# Dependence of the mean nearest-neighbour distance of Mg3Zn3Cd2O8 (Cm) on the biaxial strain in the (001) plane and choice of a working point

We look for the biaxial strain in the (001) plane that brings the mean nearest-neighbour distance of Mg3Zn3Cd2O8 (Cm) to 2.0185 Å within 0.0010 Å, calculating with SevenNet-0 in SevenNet 0.13.0. Within this protocol, a run can be made at each of -1.6, -0.8, 0, +0.8 and +1.6 %, and at no setting outside this list.

At +0.8 %, the starting point, the calculation gives 2.0233 Å. Because stretching a crystal usually moves its atoms apart, a result that is too high tells us which side to search next. The protocol takes 0 % and obtains 2.0185 Å. This value satisfies the tolerance, so the protocol stops at this point.